Target: a uniaxial stress of −0.7 GPa ± 0.2 GPa for SiPCl (Cc). Runs with r2SCAN+D3(BJ) in VASP vary the strain along [001] under uniaxial stress until the target is met. Runs are possible only at -1.6, -0.8, +0.8 and +1.6 %.

At +1.6 %, the first result is 1.4 GPa. The value so far is too high. Since more stretching needs more tensile stress, the next run uses +0.8 %. It gives 0.8 GPa. The direction is right, but the step is too short. At −1.6 %, the value becomes −1.7 GPa. A linear estimate places the target at about −0.64 %. Since −0.8 % is the nearest available setting, the next run uses it and gives −0.8 GPa. That is within the tolerance. The search ends after four runs.

Here are the runs, listed in the order in which they were carried out.

| strain (%) | uniaxial stress (GPa) |
|---|---|
| 1.6 | 1.4 |
| 0.8 | 0.8 |
| −1.6 | −1.7 |
| −0.8 | −0.8 |